The aim was to find the biaxial strain in the (001) plane at which the volume per atom of YScAl2N4 (Pmm2) reached 10.63 Å³ within 0.02 Å³. This was determined from SevenNet-l3i5 calculations in SevenNet 0.13.0. The grid of settings comprised -3, -2, -1 and 0 % only.

The first run, at 0 %, gave 10.93 Å³.

The value obtained so far was too high. Since stretching a crystal usually gives it more volume, the next run used -1 %, which gave 10.77 Å³.

A linear estimate from the last two runs placed the target near -1.9 %, so the next run was made at -2 %, the closest available setting. It gave 10.62 Å³.

This lay close enough to the target of 10.63 Å³, and the search stopped after three runs.